Search over biaxial strain in the (001) plane for CdHgI4 (P-4m2). Target density: 5.70 g/cm³ ± 0.01 g/cm³. Method PBE+D3(BJ), program VASP. Only -2.25, -1.5, -0.75 and 0 % are open for calculation.

The first calculation, at -2.25 %, returns 5.73 g/cm³. Current result: too high. Because stretching a crystal usually lowers its density, -0.75 % is the setting to try next. The run gives 5.67 g/cm³. Straight-line estimate: -1.50 %. Next run at -1.5 %, the nearest available, returns 5.70 g/cm³. Close enough to the target of 5.70 g/cm³. Search finished.

Below is each run from this entry, listed in the order it was made.

| strain (%) | density (g/cm³) |
|---|---|
| -2.25 | 5.73 |
| -0.75 | 5.67 |
| -1.5 | 5.70 |